Searching among crystals that contain sulfur for a chosen band gap

Which of 12 crystals that contain sulfur comes to a band gap of 3.2 eV, within 0.1 eV, is found by calculating the candidates one after another with HSE06 in VASP 6.6.1. The mean atomic mass needs no new calculation, since it is known for every candidate. Here it is.

\begin{tabular}{lrr}
\hline
candidate & structure & mean atomic mass (u) \\
\hline
NaAlHg2S4 & I-42m & 72.4 \\
Cd6SeS5 & P-62m & 76.1 \\
Ca6SeS5 & P-62m & 40.0 \\
MgZnS2 & Pmc2\_1 & 38.5 \\
Mg2ScCuS4 & I-42m & 35.7 \\
ZnCu3S4 & P-43m & 48.0 \\
HfS2 & P4\_2/nmc & 80.9 \\
Pb2SeS & P4/nmm & 131.4 \\
MgHgS2 & R-3m & 72.3 \\
Cu2SiS3 & Cc & 41.9 \\
ZnBeS2 & Pmc2\_1 & 34.6 \\
GeS2 & P3\_121 & 45.6 \\
\hline
\end{tabular}

Among crystals that contain sulfur, a higher mean atomic mass has mostly gone together with a smaller band gap in earlier results, and the search makes use of this. We start with ZnBeS2. Its band gap is 4.4 eV. This is too high, so the next candidate should have a higher mean atomic mass: MgHgS2, with 72.3 u. It gives 2.6 eV. The last result lies below the target, which calls for a lower mean atomic mass. The candidate ZnCu3S4, at 48.0 u, yields 0.0 eV. With ZnCu3S4, the value went the wrong way despite the rule of thumb. Clearly the mean atomic mass is not the only factor, and the search continues. Since the value falls short, the search moves to Mg2ScCuS4, whose mean atomic mass of 35.7 u is lower. It gives 3.2 eV. That result lies within the tolerance, which makes this crystal the one being sought. The search ends after four runs.